The task here is to find the biaxial strain in the (001) plane that brings the volume per atom of Ti6AlNi (Pm-3) to 15.143 Å³, with a tolerance of 0.020 Å³. The answer comes from calculations with PBEsol using the unnamed plane-wave code. Calculations are available only at the following settings: -1, -0.5, 0, +0.5 and +1 %.

The first run, at 0 %, gives 15.260 Å³. The value so far is too high. Since stretching a crystal usually gives it more volume, the next setting should lie on the side this indicates, so we try -0.5 %. It gives 15.173 Å³. The change was in the right direction but not large enough. So we move further, to -1 %, which gives 15.087 Å³. The target of 15.143 Å³ lies between the results for -1 % and -0.5 %, which are neighbouring settings, but neither result is within the tolerance. The closer of the two is -0.5 %, at 15.173 Å³. A straight line between the two results reaches the target at about -0.67 %.